The task is to find the biaxial strain in the (001) plane at which MnTeO (I-4m2) has an in-plane stress of -1.89 GPa, to within 0.20 GPa. The in-plane stress is calculated with PBEsol in VASP. We are restricted to runs at -2, -1, +1 and +2 %.

Starting at +2 %, we obtain 1.31 GPa. It is known that more stretching needs more tensile stress. Since the value so far is too high, this points the search toward -1 %, and that setting gives -0.92 GPa.

A straight line through the last two runs reaches the target at about -2.3 %. The nearest available setting is -2 %, which gives -2.02 GPa. This meets the target: at -2 % we obtain -2.02 GPa, after three runs in total.